Screening crystals that contain oxygen for a specified effective electron mass

This entry documents a search among 10 crystals that contain oxygen for an effective electron mass of 0.613 mₑ (tolerance 0.020 mₑ), evaluating candidates individually with r2SCAN in VASP. The crystal structures were relaxed beforehand with PBEsol.

For reference, the minimum direct gaps of the candidates, taken from earlier calculations, are as follows.

```
candidate	structure	minimum direct gap (eV)
CaCdO2	P-4m2	2.1
Li2TaNbO6	P4/m	2.8
ScZnGaO4	R3m	2.9
LaSc2AlO6	P-3m1	3.7
SrPbO2	P4/mmm	0.5
SiGeP2O	Cc	1.5
SrTiAl2O6	R32	2.2
Si2GeSnO8	P1	3.8
CdGeH2O4	Pm	2.1
SrBiIO2	Cmcm	3.8
```

Earlier results for crystals that contain oxygen show that those with a larger minimum direct gap mostly have a larger effective electron mass. This guides the choice of the next candidate.

The first candidate is CaCdO2, with an effective electron mass of 0.333 mₑ.

This result is too low. A crystal with a larger minimum direct gap is therefore next. This is ScZnGaO4, with a minimum direct gap of 2.9 eV. It gives 0.359 mₑ.

Too low, so the search moves to a larger minimum direct gap. LaSc2AlO6, with 3.7 eV, gives 0.859 mₑ.

After three runs, the search is complete and has not found the wanted crystal. The interval from 2.9 eV to 3.7 eV is where its minimum direct gap is expected to lie, judging by the results so far and the search rule, yet no remaining candidate falls inside it. The value closest to the aim of 0.613 mₑ was 0.859 mₑ, obtained for LaSc2AlO6.